Calculations with PBEsol in CP2K determine at which biaxial strain in the (001) plane the in-plane stress of In2TeS (Fmmm) reaches −0.658 GPa within 0.060 GPa. Calculations are available only at -1, -0.5, +0.5 and +1 %.

A first run at −0.5 % gives −0.310 GPa.

The value so far is too high. Since more stretching needs more tensile stress, the next setting is −1 %, which gives −0.656 GPa.

The target of −0.658 GPa is thus met within tolerance, after two runs.